Which strain along [0001] under uniaxial stress gives Mg5ZnTe6 (P-31m) a transverse strain of 0.22 %, within 0.04 %? Runs with r2SCAN in the unnamed plane-wave code settle the question. Calculations are available only at the following settings: -2, -1, +1 and +2 %.

The run at +2 % comes first and gives -0.43 %.

It is known that a crystal that is stretched in one direction usually shrinks across it. As the value is too low, the search moves to -1 % and obtains 0.23 %.

This meets the target of 0.22 %: -1 % gives 0.23 %, after two runs.